The question is at which pressure the density of Ga2SeS2 (P-3m1) reaches 4.047 g/cm³, within 0.010 g/cm³. We answer it with rVV10 calculations in the unnamed plane-wave code. For this question, only the settings 0, 0.5, 1, 1.5 and 2 GPa are open to us in the runs.

The starting point is 0 GPa, with a result of 3.997 g/cm³. Known from physics: pressure raises the density. With the current value too low, the search moves to 0.5 GPa and obtains 4.053 g/cm³. Since this value is within the tolerance, we stop here, after two runs.